**Search over strain along [100] under uniaxial stress for a specified uniaxial stress of Co2SiGe (P2_1)**

The task is to find the strain along [100] under uniaxial stress at which the uniaxial stress of Co2SiGe (P2_1) reaches −2.25 GPa, to within 0.40 GPa. Calculations with PBEsol in VASP 6.6.1 are used to answer it. For this study, calculations are possible at -1.5, -0.75, +0.75 and +1.5 % and at no other setting.

The initial run was made at −1.5 % and gave −4.12 GPa. Because more stretching needs more tensile stress, a value that is too low points towards −0.75 %. That setting is run next and yields −1.98 GPa. That is close enough to the target, and the search stops at this point. Interpolated between runs, the setting for exactly −2.25 GPa is approximately −0.845 %.